**Tuning the lattice parameter c of NbMoN2 (P-3m1) by pressure**

At which pressure does the lattice parameter c of NbMoN2 (P-3m1) come to 11.2771 Å, within 0.0060 Å? Calculations with r2SCAN in VASP answer this. Runs are available only at the following settings: 0, 5, 10 and 15 GPa.

The search starts at 0 GPa, which gives 11.3558 Å.

The value so far is too high. Since pressure usually shortens the lattice parameters, the next setting to try is 10 GPa, and it gives 11.2802 Å.

This is close enough to 11.2771 Å, so no further runs are needed.